The aim is to determine the share of P replaced by As for which AlP (R-3m) attains a band gap of 1.02 eV, within a tolerance of 0.02 eV. The calculations are carried out in VASP 6.6.1 with HSE06. All structures used here were previously relaxed with PBE. Calculations are available only at the following settings: 0, 25, 50, 75 and 100 %.

At 100 %, the initial calculation yields 0.70 eV.

At the extreme setting used first, the value was too low. This leaves only the settings on one side to be tried. The run at 50 % gives 0.96 eV.

The direction of the last step was correct, but its size was too small. Continuing in the same direction, the run at 25 % gives 1.02 eV.

With this result inside the tolerance, the search is complete after three runs.

For reference, all runs are summarised below in chronological order.

| share replaced (%) | band gap (eV) |
|---|---|
| 100 | 0.70 |
| 50 | 0.96 |
| 25 | 1.02 |